Adjusting the biaxial strain in the (001) plane to set the mean nearest-neighbour distance of LiLu4CuAg2S8 (Cm)

The question here is at which biaxial strain in the (001) plane the mean nearest-neighbour distance of LiLu4CuAg2S8 (Cm) reaches 2.4363 Å, within 0.0010 Å. We answer it with PET-MAD-S 1.6 calculations in UPET. Only the settings -2.25, -1.5, -0.75 and 0 % can be computed, and the search is restricted to these values.

At −0.75 %, the first calculation gives 2.4456 Å. The result so far is too high, and stretching a crystal usually moves its atoms apart. On that basis the search continues with −1.5 %, which returns 2.4357 Å. Since this is within the tolerance, we stop here.